# Selection from crystals of four elements on the basis of longitudinal speed of sound

Among 9 crystals of four elements, the one with a longitudinal speed of sound of 6.9 km/s, within 0.1 km/s, was sought. The longitudinal speed of sound was calculated for one candidate at a time at the SevenNet-l3i5 level with SevenNet. The candidates are listed below together with their known mean atomic mass.

| candidate | mean atomic mass (u) |
|---|---|
| ZrHf2NbN4 (I-4m2) | 74.6 |
| Ca4Zr4S7O5 (P1) | 41.5 |
| V2W3C2N3 (Pm) | 71.9 |
| Sc3AlCu2O8 (R-3m) | 29.8 |
| MnFe2Co5Pd4 (Pmm2) | 73.9 |
| Nb3VCN3 (P3m1) | 48.0 |
| AlGa3In2P6 (P3m1) | 54.3 |
| Mn3CoNiPt (P4mm) | 79.6 |
| MnCoNiPt (Pmm2) | 91.9 |

Among crystals of four elements, a higher mean atomic mass has been found in earlier results to go mostly with a lower longitudinal speed of sound, and the selection was guided accordingly. For Nb3VCN3, the first candidate, the longitudinal speed of sound was calculated as 8.3 km/s. The result lay above the target. Accordingly, a candidate with a higher mean atomic mass was selected, namely V2W3C2N3 (71.9 u), which gave 6.9 km/s. This crystal matches the target of 6.9 km/s within the tolerance and was accordingly taken as the result of the search.